## Finding the pressure at which AlRu (CsCl type) attains a target lattice parameter a

At what pressure does the lattice parameter a of AlRu (CsCl type) come to 2.931 Å, within 0.002 Å? Calculations with PET-OMAD-S in UPET provide the answer. Only a fixed set of settings could be run, namely 0, 2.5, 5 and 10 GPa.

The starting point was 0 GPa, where the value came out as 2.974 Å. The last result was too high, and because pressure usually shortens the lattice parameters, the following run used 5 GPa. It returned 2.951 Å.

A straight line through the last two runs reaches the target at about 9.3 GPa. The nearest available setting is 10 GPa, and it gave 2.930 Å. Since this value lies within the tolerance, no further runs were needed, and the search took three runs in total.